# Tuning the volume per atom of Zn13Fe (C2/m) by biaxial strain in the (001) plane

I wanted to find the biaxial strain in the (001) plane at which Zn13Fe (C2/m) had a volume per atom of 14.369 Å³, to within 0.030 Å³, and ran MACE-MPA-0 calculations in MACE 0.3.16 to find it. Only the settings -2, -1, 0, +1 and +2 % were available for runs, so I could not check anything in between.

The starting point was 0 %, and the run there gave 14.515 Å³.

Since stretching a crystal usually gives it more volume and the current value was too high, the next run went to -1 %. That run gave 14.384 Å³. With that run inside the tolerance, the search was complete after two runs.